How the biaxial strain in the (001) plane sets the Fermi velocity of TiNbGe2 (Cmmm)

Using VASP 6.6.1 with PBE, we search for the biaxial strain in the (001) plane at which the Fermi velocity of TiNbGe2 (Cmmm) comes to 4.106 ×10⁵ m/s within 0.005 ×10⁵ m/s. Runs are only possible at the following settings: -1.5, -1, -0.5 and 0 %.

At 0 %, the starting point, the result is 4.040 ×10⁵ m/s.

Next came -0.5 %, which gave 4.070 ×10⁵ m/s. It was chosen because the first run, made at the outermost setting, had produced a value that was too low, leaving only the settings on one side.

A linear estimate through the two most recent results points to about -1.10 %. At -1 %, the nearest setting available, we get 4.107 ×10⁵ m/s.

The result falls within the tolerance, which completes the search in three runs.